Which of 9 crystals of space group I4/mmm that contain oxygen has a density of 6.038 g/cm³, within 0.100 g/cm³? We calculated the density with vdW-DF in SIESTA, one candidate at a time. The mean atomic mass of each candidate is already known and is listed below.

| candidate | mean atomic mass (u) |
|---|---|
| Zr2N2O | 45.3 |
| Ba2PbO4 | 78.0 |
| ZrPb2O4 | 81.4 |
| Ba2SnO4 | 65.3 |
| Ca2ZrO4 | 33.6 |
| Ba2ZrO4 | 61.4 |
| Sr2AgO4 | 49.6 |
| Ba2TiO4 | 55.2 |
| Ba2HfO4 | 73.9 |

The choice of candidates was guided by earlier results for crystals of space group I4/mmm that contain oxygen, in which a higher mean atomic mass mostly goes with a higher density.

1. The search started with Ba2ZrO4, whose density comes out as 5.694 g/cm³.
2. Since the result is too low, Ba2SnO4, whose mean atomic mass is higher at 65.3 u, was calculated next, giving 6.066 g/cm³.

The result lies within the tolerance, and this crystal is therefore the one sought.